Among 13 crystals of space group P2_13, one with a maximum zone-centre phonon frequency without LO shift of 331.46 cm⁻¹, within 10.00 cm⁻¹, is sought. Candidates are calculated one at a time with PET-MAD-S 1.6 in UPET. Earlier calculations supply the following values of mean nearest-neighbour distance:

| candidate | mean nearest-neighbour distance (Å) |
|---|---|
| PdSi | 2.538 |
| FeSi | 2.254 |
| AlCo | 2.357 |
| NiSi | 2.317 |
| OsSi | 2.369 |
| PtSi | 2.449 |
| RuGe | 2.432 |
| IrSi | 2.436 |
| OsPb | 2.762 |
| CaPt | 2.933 |
| OsGe | 2.402 |
| HfSO | 2.242 |
| SnSO | 2.292 |

The choice is guided by earlier results for crystals of space group P2_13: where the mean nearest-neighbour distance is larger, values of maximum zone-centre phonon frequency without LO shift are mostly lower.

Calculated first, OsPb gives 170.65 cm⁻¹.

The value is too low, so PdSi is tried next for its smaller mean nearest-neighbour distance of 2.538 Å. It gives 269.67 cm⁻¹.

By a straight line through the last two points, the target lies at a mean nearest-neighbour distance near 2.398 Å. The closest candidate left, OsGe at 2.402 Å, yields 326.40 cm⁻¹.

This crystal is the one looked for, found after three runs.